Aim of this series: the biaxial strain in the (001) plane giving HfSi4GeN8 (Pm) an effective electron mass of 0.763 mₑ within 0.030 mₑ, found from runs with PBE in CP2K 2026.2. Structures used here came from an earlier relaxation with PBEsol. Runs were possible only at -1.2, 0, +1.2 and +2.4 %.

The first run, at 0 %, gave 1.107 mₑ. Too high. With only one point the direction was not known, so a second run followed at +2.4 %, giving 0.759 mₑ. The search ended here, since the result was inside the tolerance. Total: two runs. By interpolation between the runs, the setting for exactly 0.763 mₑ was about +2.37 %.